This page records a search for the share of Li replaced by Na that brings the formation energy of LiH2ClO (Cmcm) to -1.461 eV/atom (tolerance 0.001 eV/atom), using r2SCAN as implemented in the unnamed plane-wave code. Calculations are available only at 0, 25, 50, 75 and 100 %.

The value obtained at 0 %, the starting point, is -1.476 eV/atom.
With the first run at the outermost setting and its value too low, only settings on the opposite side are left to consider. The next run, at 25 %, gives -1.469 eV/atom.
From a linear estimate based on the last two runs, about 54 % is expected to give the target. The calculation is therefore run at 50 % and returns -1.461 eV/atom.
This result is close enough to the target, within the stated tolerance, and the search ends at this point.